Adjusting the density of InP (wurtzite) by biaxial strain in the (10-10) plane

We want to find the biaxial strain in the (10-10) plane at which the density of InP (wurtzite) comes to 4.91 g/cm³, to within 0.01 g/cm³, and use PBEsol calculations in VASP for this purpose. Runs exist for -2.4, -1.6, -0.8 and 0 % and for no other settings, so the question has to be answered on this grid.

We start at 0 % and obtain 4.77 g/cm³.

Our current result is too low. We know from physics that stretching a crystal usually lowers its density. This points to -0.8 % as the next setting, and the calculation gives 4.82 g/cm³.

From a straight line through the two latest points, the target should lie near -2.24 %. The closest setting available, -2.4 %, yields 4.91 g/cm³.

At -2.4 % the result is 4.91 g/cm³, which meets the target of 4.91 g/cm³ after three runs.